The aim was to identify the strain along [111] under uniaxial stress at which Li2InPd (F-43m) has a density of 5.673 g/cm³, within 0.006 g/cm³. To this end, RPBE calculations were carried out with SIESTA. No runs are possible at settings other than -2, -1, 0, +1 and +2 %.

The first calculation, performed at 0 %, yielded 5.641 g/cm³. The value obtained so far was too low. Since stretching a crystal usually lowers its density, the search moved to -2 %, which gave 5.703 g/cm³. The target is reached at about -1.0 % according to a straight line through the last two results. At -1 %, the closest available setting, 5.671 g/cm³ was found. This result agrees with the target within the tolerance, so that no further runs were required.